## Dependence of the density of CuO (P6_3/mmc) on pressure

The aim is to find the pressure for which CuO (P6_3/mmc) has a density of 5.317 g/cm³, to within 0.010 g/cm³. Calculations with PBE+D3(BJ), carried out in VASP, serve this purpose. The set of permitted settings comprises 0, 0.5, 1 and 2 GPa and nothing beyond these.

The starting point is 2 GPa, which gives 5.489 g/cm³.

The result so far is too high. The relation that pressure raises the density determines the side on which the search continues, and the calculation at 1 GPa yields 5.377 g/cm³.

A linear estimate based on the last two results places the target near 0.46 GPa. The run is therefore made at 0.5 GPa, the closest available setting, and yields 5.313 g/cm³.

The result is therefore close enough to the target of 5.317 g/cm³, and the search ends after three runs.